The search covers 11 crystals that contain zinc and looks for a Debye temperature of 183.7 K, allowing 9.0 K. Candidates are calculated singly with PET-OMat-S, using UPET.

For each candidate, the mean nearest-neighbour distance is known from previous calculations. The values are as follows.

| candidate | mean nearest-neighbour distance (Å) |
|---|---|
| ZnSiAsP (R3m) | 2.35 |
| ZnCd9Hg2S12 (Cm) | 2.53 |
| MgZnCd2Te3Se (Pmm2) | 2.69 |
| ZnHgS2 (Cm) | 2.42 |
| MgZn3O4 (Pm-3m) | 2.16 |
| Mg3Zn3Cd2Te8 (Cmm2) | 2.75 |
| MgZnTeSe (R3m) | 2.57 |
| Zn3Ag3Ge2 (Pmm2) | 2.80 |
| Zn4Al5Au (Cm) | 2.62 |
| ZnCdSeS (Pmm2) | 2.47 |
| TiZn2 (cubic Laves) | 2.67 |

Earlier results for crystals that contain zinc indicate that a larger mean nearest-neighbour distance mostly goes with a lower Debye temperature, and the workflow uses this to choose among the candidates. Starting the search, ZnCdSeS is calculated first and gives 246.6 K. This is too high, so the next candidate should have a larger mean nearest-neighbour distance. The choice is MgZnTeSe, whose mean nearest-neighbour distance is 2.57 Å, and it gives 224.9 K. From the last two points, a linear estimate suggests a mean nearest-neighbour distance of roughly 2.76 Å. The candidate nearest to this is Mg3Zn3Cd2Te8, with 2.75 Å, and its result is 186.4 K. With this value the crystal meets the requirement, and no further candidates need to be calculated.